Screening indium-doped crystals that contain nitrogen for a chosen value of the change in volume per atom

The question here is which of 8 indium-doped crystals that contain nitrogen has a change in volume per atom of 3.17 %, within 0.10 %. The change in volume per atom is calculated for one candidate at a time with r2SCAN in VASP.

For each candidate, the distance to the site's neighbours is already known from earlier calculations and is given in the following table.

| candidate | crystal structure | defect | mean distance to neighbours (Å) |
|---|---|---|---|
| NbN | NiAs type | In-doped, cell of 36 atoms | 2.3164 |
| AlBN2 | P-4m2 | In-doped, cell of 32 atoms | 2.0327 |
| Si5GeN8 | Pm | In-doped, cell of 28 atoms | 2.0223 |
| Si3Sn3N8 | P-6 | In-doped, cell of 28 atoms | 2.0821 |
| Sc5AlN6 | C2/m | In-doped, cell of 24 atoms | 2.2843 |
| SiGe5N8 | I-4 | In-doped, cell of 28 atoms | 2.0875 |
| Si3Ge2SnN8 | Pm | In-doped, cell of 28 atoms | 2.0465 |
| SiGe4SnN8 | I-4 | In-doped, cell of 28 atoms | 2.1050 |

For indium-doped crystals that contain nitrogen, earlier results indicate that a larger distance to the site's neighbours usually comes with a smaller change in volume per atom. The search uses this as a guide. A first calculation for In-doped Si5GeN8 yields 4.87 %. Since the value is too high, a crystal with a larger distance to the site's neighbours is chosen next. This is In-doped SiGe4SnN8, with 2.1050 Å, and it gives 3.16 %. This crystal is therefore the one that was sought.